Searching films with (110) faces for a chosen ionisation energy

Which of 9 films with (110) faces has an ionisation energy of 7.138 eV, within 0.100 eV? The ionisation energy is calculated with PBEsol in SIESTA 5.4.2, one candidate at a time. The crystal structures were relaxed beforehand with PBE. The band gap of each candidate is known from earlier calculations:

| candidate | crystal structure | film | band gap (eV) |
|---|---|---|---|
| GaInN2(110) | I-42d | 6.8 Å | 0.850 |
| In2Ge2O7(110) | C2/m | 16.0 Å | 1.321 |
| Al2O3(110) | C2/m | 5.7 Å | 3.774 |
| Sc3In2N5(110) | I4/mmm | 9.2 Å | 0.639 |
| In2Si2O7(110) | C2/m | 15.7 Å | 1.968 |
| AlCuS2(110) | I-42d | 5.7 Å | 1.115 |
| Ba3ZnP2S(110) | P4/mmm | 16.5 Å | 0.554 |
| TlAs(110) | zinc blende | 9.0 Å | 0.319 |
| NbBO4(110) | I4_1/amd | 8.9 Å | 2.548 |

Earlier results for films with (110) faces show that those with a larger band gap mostly have a higher ionisation energy. This guides the choice of the next candidate. The first calculation, for Ba3ZnP2S(110), gives 2.823 eV. The result is below the target. A crystal with a larger band gap is next, Al2O3(110) at 3.774 eV, and it gives 7.298 eV. Since the value is too high, In2Si2O7(110) is chosen next for its smaller band gap, 1.968 eV. It gives 7.161 eV. The result meets the target value 7.138 eV. This crystal is the one sought, found after three runs.